Search among crystals of space group I-42m that contain sulfur for a given density

The task is to find, among 12 crystals of space group I-42m that contain sulfur, one whose density is 3.750 g/cm³ within 0.100 g/cm³. Calculations use MACE-MPA-0 in MACE, one crystal at a time.

The table gives the known mean atomic mass for every candidate.

```json
[
  {"candidate": "ScGaCu2S4", "mean atomic mass (u)": 46.3},
  {"candidate": "ZrAu4S4", "mean atomic mass (u)": 111.9},
  {"candidate": "MnCu2SnS4", "mean atomic mass (u)": 53.6},
  {"candidate": "MnAu2SnS4", "mean atomic mass (u)": 87.0},
  {"candidate": "Cu3SbS4", "mean atomic mass (u)": 55.1},
  {"candidate": "GaInAg2S4", "mean atomic mass (u)": 66.1},
  {"candidate": "MnAg2SnS4", "mean atomic mass (u)": 64.7},
  {"candidate": "LiMg2InS4", "mean atomic mass (u)": 37.3},
  {"candidate": "TiMnCu2S4", "mean atomic mass (u)": 44.8},
  {"candidate": "ZnAg2SnS4", "mean atomic mass (u)": 66.0},
  {"candidate": "Cu2ZnSnS4", "mean atomic mass (u)": 54.9},
  {"candidate": "Mg2ScCuS4", "mean atomic mass (u)": 35.7}
]
```

Among crystals of space group I-42m that contain sulfur, a higher mean atomic mass has mostly gone with a higher density in earlier results, and the choice follows this.

The first candidate is MnAu2SnS4. Its density comes out at 6.304 g/cm³. The result exceeds the target, so the search moves to a lower mean atomic mass: ScGaCu2S4 (46.3 u) yields 3.782 g/cm³. This is the crystal that was sought, and the search ends.